## Tuning the lattice parameter b of TiPtS4 (P2/m) by pressure

To establish the pressure at which the lattice parameter b of TiPtS4 (P2/m) equaled 3.481 Å to within 0.002 Å, a series of PBE+D3(BJ) calculations was run in VASP. Only the settings 0, 1.5, 3 and 4.5 GPa were available for the calculations.

The starting point was 3 GPa, with a result of 3.455 Å.

It is known that pressure usually shortens the lattice parameters. As the current value was too low, 1.5 GPa was tried next and yielded 3.467 Å.

Drawing a straight line through the last two points gave an estimate of about -0.2 GPa. The nearest available setting was 0 GPa, which gave 3.480 Å.

The target of 3.481 Å was thus met within the tolerance, and no further runs were made.